The question addressed is at which strain along [1-100] under uniaxial stress the mean nearest-neighbour distance of Sc2O3 (R-3c) reaches 2.0456 Å, within 0.0009 Å. This is answered by r2SCAN calculations in the unnamed plane-wave code. Calculations can be carried out only at the following settings: -3, -2, -1 and 0 %.

A first run was made at -1 %, giving 2.0583 Å. With the value so far being too high, the search is moved towards -2 %, because stretching a crystal usually moves its atoms apart. This run gives 2.0520 Å.

According to a straight line through the last two points, the target lies at about -3.0 %. A run at the nearest setting, -3 %, yielded 2.0461 Å. The result lies within the tolerance of the target, and no further runs are made. In total, three runs were required.